The aim is to find, among 15 crystals that contain zinc, one with an elastic constant C11 of 70 GPa to within 3 GPa. I compute the elastic constant C11 for one candidate at a time using PET-OMAD-S in UPET. Earlier calculations give the volume per atom for each candidate, as summarised below.

| candidate | structure | volume per atom (Å³) |
|---|---|---|
| ZnCd4Te5 | R3m | 32.98 |
| Zn4BeTe5 | I-4m2 | 26.78 |
| ZnGa2Pt | P-3m1 | 17.39 |
| ZnPb2Te3 | P-3m1 | 29.48 |
| SrZn2Ag2 | I4/mmm | 20.82 |
| Hf2Zn3Rh3 | P4mm | 15.31 |
| BaZnAsF | P4/nmm | 20.84 |
| MgZn2SeS2 | P3m1 | 21.29 |
| ZnGeSb2 | I-42d | 28.10 |
| MgZnBeTe3 | P3m1 | 27.64 |
| ZnAg3 | Cu3Au type | 15.88 |
| MgZnAg2 | Heusler | 16.20 |
| LiZn2Ru | Heusler | 13.00 |
| Zn2AsH | P4/mmm | 13.84 |
| SrZn3Cu2 | P6/mmm | 16.67 |

Since earlier results for crystals that contain zinc mostly pair a larger volume per atom with a lower elastic constant C11, I use the volume per atom to pick which candidate to try.

The first candidate is Zn2AsH, for which I obtain 123 GPa.

With the result above the target, I move to MgZn2SeS2, whose volume per atom of 21.29 Å³ is larger. The calculation gives 103 GPa.

Too high. A crystal with a larger volume per atom comes next, namely Zn4BeTe5 at 26.78 Å³, which gives 89 GPa.

The value lies above the target, so I select ZnPb2Te3, with a larger volume per atom of 29.48 Å³. I find 55 GPa.

The last two results, joined by a straight line, place the target at a volume per atom of roughly 28.29 Å³. I take ZnGeSb2, whose volume per atom of 28.10 Å³ is closest, and obtain 71 GPa.

This crystal matches the target of 70 GPa within the tolerance, so it is the one I was looking for. The search took five runs.